## Target volume per atom for Fe2MoB4 (Immm): search over the biaxial strain in the (001) plane

The aim is to find the biaxial strain in the (001) plane at which Fe2MoB4 (Immm) has a volume per atom of 8.07 Å³, to within 0.02 Å³. Calculations use MACE-MPA-0 in MACE. The available settings are -2, -1, 0, +1 and +2 %. No other settings can be run.

The search begins at 0 %, which gives 8.19 Å³. The current result is too high. It is known that stretching a crystal usually gives it more volume. This points to -2 %, which gives 7.97 Å³.

A linear estimate from the last two runs puts the target near -1.1 %. We run at -1 %, the closest setting, and get 8.08 Å³. The result meets the target of 8.07 Å³ within the tolerance. The search ends after three runs.